The aim is to find the pressure at which GeSn2C (Pm) has a volume per atom of 19.200 Å³, to within 0.200 Å³. Calculations use MACE-MPA-0 in MACE 0.3.16. Calculations can be done at 0, 3, 6 and 12 GPa only, which sets the resolution of the answer.

A first run at 0 GPa yields 20.342 Å³. Setting 3 GPa is tried next and gives 19.233 Å³. The choice follows from the last result being too high, since pressure lowers the volume per atom. That meets the target of 19.200 Å³ within the tolerance. The search ends after two runs.